# Selection of a crystal with a target band gap from crystals of two elements

Among 10 crystals of two elements, the one with a band gap of 1.3 eV, within 0.1 eV, was sought. The band gap was calculated for one candidate at a time with PBE+D4 in VASP.

For each candidate, the formation energy is known from previous calculations and is shown in the table below.

```
candidate     structure  formation energy (eV/atom)
Na2S           P6_3/mmc                       -1.02
BiSb        zinc blende                        0.37
AlSb           wurtzite                       -0.07
BiSb          NiAs type                        0.08
CdS           rock salt                       -0.64
InSb           wurtzite                       -0.03
Na2S       antifluorite                       -1.11
CuCl2            P4/mmm                       -0.33
Bi2Te3             R-3m                       -0.23
ZnSe           wurtzite                       -0.67
```

Among crystals of two elements, a higher formation energy has been found in earlier results to go mostly with a smaller band gap, and the choice of candidates was guided accordingly.

1. The calculation for CdS, taken first, gave 0.3 eV.
2. Too low a result led to the choice of a crystal with a lower formation energy, namely Na2S (antifluorite) (-1.11 eV/atom), which yielded 2.5 eV.
3. The two most recent results, joined by a straight line, point to a formation energy of roughly -0.85 eV/atom. Na2S (P6_3/mmc), with -1.02 eV/atom, is the nearest remaining candidate, and its calculation gave 1.8 eV.
4. A crystal with a higher formation energy was needed after this high value, and ZnSe, at -0.67 eV/atom, was calculated, giving 1.3 eV.

This crystal is thus the one that was looked for, and no further candidates were calculated.